Calculations with LDA in Quantum ESPRESSO are made, candidate by candidate, to find which of 11 crystals of three elements reaches a band gap of 2.951 eV within 0.100 eV. The geometries used here were obtained from an earlier relaxation with PBE.

The table below lists the known mean atomic mass of each candidate.

| candidate | structure | mean atomic mass (u) |
|---|---|---|
| CaHCl | P6_3/mmc | 25.5 |
| TaW3O8 | Pmmm | 71.7 |
| Cd5PbSe6 | P3m1 | 103.6 |
| Al3BiO6 | Cm | 38.6 |
| NaCuO | P4/mmm | 34.2 |
| CoPt3Si4 | Pm | 94.6 |
| B3PN2 | Cmc2_1 | 15.2 |
| TaWN2 | Pmm2 | 98.2 |
| AlSbP2 | R3m | 52.7 |
| HfTi2N3 | P-3m1 | 52.7 |
| NaIO4 | I4_1/a | 35.6 |

The choice is guided by earlier results for crystals of three elements, in which a higher mean atomic mass mostly came with a smaller band gap.

The band gap of TaW3O8, taken first, comes out as 0.000 eV. As the last value lies below the target, B3PN2, with a lower mean atomic mass of 15.2 u, follows. It yields 2.941 eV. This crystal is therefore the one sought, and the search ends after two runs.